# Tuning the lattice parameter a of Sb (R-3m) by share of Sb replaced by As

For Sb (R-3m), the share of Sb replaced by As is sought at which the lattice parameter a equals 4.3086 Å within 0.0010 Å. All runs use LDA in VASP. Calculations are available only at the following settings: 0, 1.85, 3.12 and 6.25 %.

Starting at 1.85 % yields 4.2989 Å. Too low, and with only one point the trend is unknown. A run at 0 % gives 4.3080 Å. The search is complete after two runs, since the result lies within the tolerance.